The maximum atomic spin moment of BaMnSb2 (I4/mmm) should come to 3.51 μB, within 0.01 μB. The pressure that achieves this is sought with PBEsol in VASP. At 0, 1, 2, 3 and 4 GPa a run is possible, and at no other setting.

At 0 GPa, the first result is 3.62 μB. Already at an end of the range, the first run gave a value that is too high. That leaves settings on one side only. Next is 1 GPa, which gives 3.58 μB.

A straight line through the last two runs reaches the target near 2.8 GPa. The nearest available setting is 3 GPa, which gives 3.51 μB. This lies within the tolerance. Done in three runs.